## Uniaxial stress of Cs3Sb (Fm-3m) as a function of strain along [110] under uniaxial stress

Here the uniaxial stress of Cs3Sb (Fm-3m) should come out at −0.30 GPa, within 0.03 GPa. The unknown is the strain along [110] under uniaxial stress. We search for it with PBEsol runs in VASP. The available settings are -2.4, -1.2, +1.2 and +2.4 %. No others can be run.

Run one, at +1.2 %, returns 0.15 GPa. The result so far is too high. Physics gives a guide here: more stretching needs more tensile stress. Following it, we choose −2.4 % and obtain −0.28 GPa. That lies within the tolerance. The search is complete after two runs.